### Search among crystals of space group P-62m that contain germanium for a specified elastic constant C12

A crystal with an elastic constant C12 of 147.91 GPa, within a tolerance of 4.00 GPa, is sought among 10 crystals of space group P-62m that contain germanium. Calculations are performed one crystal at a time, with MACE-MPA-0 in MACE.

The table below lists the formation energy of the candidates, as determined in earlier calculations.

| candidate | formation energy (eV/atom) |
|---|---|
| PdWGe | 0.06 |
| AlFe6Ge2 | -0.07 |
| Ti3V3Si2Ge | -0.57 |
| Pt6SiGe2 | -0.45 |
| Ru6Si2Ge | -0.16 |
| TiTaGe | -0.50 |
| Ti3Co3SiGe2 | -0.68 |
| Ti3Co3Si2Ge | -0.73 |
| Ni6SiGe2 | -0.40 |
| Pd6Si2Ge | -0.62 |

Among crystals of space group P-62m that contain germanium, a higher formation energy has mostly been found together with a higher elastic constant C12 in earlier results, and the search is guided accordingly.

1. A first calculation for Ti3V3Si2Ge gave an elastic constant C12 of 101.95 GPa.
2. As the last result is too low, Ru6Si2Ge, with a higher formation energy (-0.16 eV/atom), was calculated next and gave 212.48 GPa.
3. A linear estimate from the last two points places the target near a formation energy of -0.40 eV/atom. The closest remaining candidate is Ni6SiGe2, at -0.40 eV/atom, which yielded 146.37 GPa.

This crystal reproduces 147.91 GPa within the tolerance and is therefore the one that was looked for.